**Crystals that contain gallium: a search on bulk modulus**

Which of 8 crystals that contain gallium gives a bulk modulus of 50 GPa? We accept results within 2 GPa. Calculations use PET-OMAD-S in UPET, one candidate at a time.

For each candidate, the formation energy is known from earlier calculations. The table lists these values.

<table>
<tr><th>candidate</th><th>formation energy (eV/atom)</th></tr>
<tr><td>Hf4ZnAl2Ga4Ag (P-1)</td><td>-0.41</td></tr>
<tr><td>AlGaAsP (Pm)</td><td>-0.42</td></tr>
<tr><td>Ga2In3AsP4 (R3m)</td><td>-0.23</td></tr>
<tr><td>Al2Ga3InSb6 (P31m)</td><td>-0.10</td></tr>
<tr><td>GaIn2As2N (Imm2)</td><td>-0.05</td></tr>
<tr><td>Li2GaIr (F-43m)</td><td>-0.39</td></tr>
<tr><td>Ga3InSb4 (P-4m2)</td><td>-0.10</td></tr>
<tr><td>Ga5In3Sb8 (Pm)</td><td>-0.09</td></tr>
</table>

In earlier results for crystals that contain gallium, candidates whose formation energy is higher mostly have a bulk modulus that is lower. We rely on this when choosing. First up is AlGaAsP, with a bulk modulus of 73 GPa. The result is above the target. The next candidate should have a higher formation energy. We take Ga2In3AsP4, whose formation energy is -0.23 eV/atom, and get 66 GPa. Since the value is too high, we look for a higher formation energy. Al2Ga3InSb6 has -0.10 eV/atom. It gives 49 GPa. The result is close enough to the target. So this crystal is the one we wanted.